Search over 11 crystals of four elements. Target formation energy: -0.69 eV/atom within 0.10 eV/atom. Each candidate is a separate PBE calculation in CP2K.

For each candidate, the volume per atom is already known from earlier calculations. The values are:

```
candidate    structure  volume per atom (Å³)
ZnGaInTe4          I-4                33.448
SnSb2Te2S2       I-4m2                29.445
Al2InSbAs2       I-4m2                27.754
Ti3Co3Si2Ge      P-62m                13.279
LaYNb2O8            C2                13.511
V2CoRhGe2       Pmn2_1                13.823
CaZn2AsP          P2/m                22.457
Zr2HfTiS8        I-42m                20.571
Zr3Mo3C2N4        P3m1                11.614
Mg4HfSiO8         C2/m                11.119
HfWSi2O8            Pm                 9.918
```

Guide for this search: among crystals of four elements, those with a larger volume per atom mostly have a higher formation energy. This comes from earlier results. First: V2CoRhGe2. Result: -0.28 eV/atom. That is too high. Next comes a crystal with a smaller volume per atom: Zr3Mo3C2N4, at 11.614 Å³. It gives -0.65 eV/atom. The target was -0.69 eV/atom. This crystal meets it. No further candidates are needed.